### Selection among films that contain cadmium by electron affinity

A crystal is sought among 12 films that contain cadmium whose electron affinity lies within 0.09 eV of 2.99 eV. The candidates are calculated in turn with HSE06, run in VASP. The crystal structures were relaxed beforehand with PBE. Values of band gap, known from earlier calculations, are as follows for each candidate.

| candidate | crystal structure | film | band gap (eV) |
|---|---|---|---|
| Cs2CdCl4(100) | I4/mmm | 5.4 Å | 4.83 |
| CdPbTeSe(11-20) | R3m | 8.7 Å | 2.34 |
| Cd2HgSeS2(11-20) | P3m1 | 8.5 Å | 2.03 |
| CdGe2Te3(11-20) | – | 13 Å, Cd at the surface | 0.94 |
| KCdCl3(010) | Pnma | 8.1 Å | 5.07 |
| CdSO4(100) | Pmn2_1 | 6.6 Å | 4.70 |
| CdHgS2(11-20) | R3m | 6.3 Å | 2.17 |
| Cs2CdF4(001) | I4/mmm | 22.3 Å | 5.86 |
| MnCdS2(11-20) | R3m | 4.1 Å | 2.38 |
| AlInCdO4(11-20) | R3m | 5.0 Å | 2.19 |
| Cd3SeS2(11-20) | P3m1 | 6.4 Å | 2.59 |
| ZnCdTe2(11-20) | P3m1 | 9.0 Å | 2.52 |

For films that contain cadmium, earlier results suggest that a larger band gap usually comes with a smaller electron affinity, so the choice follows that trend.

The calculation for CdSO4(100), the first candidate, gives an electron affinity of 4.18 eV. The last value is too high. Choosing a larger band gap leads to Cs2CdF4(001), with a band gap of 5.86 eV, which gives 1.06 eV. Joining the last two results by a straight line gives a band gap of about 5.14 eV for the target. Among those left, KCdCl3(010) is closest, at 5.07 eV, and it gives 3.04 eV. With a result this close to 2.99 eV, this crystal is the one looked for, and the search is complete.